Finding the right biaxial strain in the (010) plane for the density of ScAlN2 (C2/m)

The question was at which biaxial strain in the (010) plane the density of ScAlN2 (C2/m) reaches 4.20 g/cm³, to within 0.01 g/cm³. I've tried to answer it with CHGNet 0.3.0 calculations in the chgnet package. We can run at -1.6, -0.8, 0, +0.8 and +1.6 %, but not at anything in between or beyond those.

The first run, at 0 %, gave 4.13 g/cm³.
Because stretching a crystal usually lowers its density, a value that is too low tells you which side of the range to search. I therefore went to −0.8 % and got 4.16 g/cm³.
Going by a straight line through the two most recent runs, the target should lie near −1.87 %. I used the nearest available setting, −1.6 %, which gave 4.20 g/cm³.
That falls within the tolerance, so no further runs were needed.